### Determination of the share of In replaced by Ga that yields a prescribed volume per atom in In2AsP (Cm)

The aim is a volume per atom of 22.52 Å³ for In2AsP (Cm), with a tolerance of 0.30 Å³. The required share of In replaced by Ga is located by a series of PBE calculations in CP2K. The settings considered here are restricted to 0, 16.7, 66.7 and 100 %.

At 66.7 %, a value of 24.28 Å³ is obtained. The result exceeds the target. A second run, at 100 %, is needed to establish the direction, and it gives 22.46 Å³. This lies within the tolerance, and the search was concluded after two runs.